Using GPAW with PBE+D3(BJ), the ionisation energy is calculated for one candidate at a time, to find which of 9 sheets that contain tellurium has a value of 5.72 eV, within 0.05 eV. From previous calculations, the band gap is known for all of the candidates. These values are collected in the table.

<table>
<tr><th>candidate</th><th>form</th><th>band gap (eV)</th></tr>
<tr><td>Sn4TeSe4S3</td><td>2 layers</td><td>0.562</td></tr>
<tr><td>InTeI</td><td>2 layers</td><td>1.834</td></tr>
<tr><td>GaTeCl</td><td>single layer</td><td>2.314</td></tr>
<tr><td>Y2Te2Se</td><td>parallel, Te over Te</td><td>0.680</td></tr>
<tr><td>ZrGeTe4</td><td>2 layers</td><td>0.450</td></tr>
<tr><td>Ga2Te2ICl</td><td>2 layers</td><td>1.626</td></tr>
<tr><td>Sb4Te5Se</td><td>2 layers</td><td>0.327</td></tr>
<tr><td>Sb6Te8S</td><td>2 layers</td><td>0.430</td></tr>
<tr><td>In3TeSeS</td><td>single layer</td><td>1.551</td></tr>
</table>

Earlier results for sheets that contain tellurium show that those with a larger band gap mostly also have a higher ionisation energy. This was used to guide the choice of candidates.

Starting with InTeI, the ionisation energy comes out as 5.99 eV.

This is too high, so the next candidate has a smaller band gap: In3TeSeS, with 1.551 eV. It gives 5.81 eV.

The result lies above the target, so Y2Te2Se is tried next, as its band gap is smaller (0.680 eV). It gives 5.67 eV.

This result is close enough to the target of 5.72 eV, so the search ends with this crystal after three runs.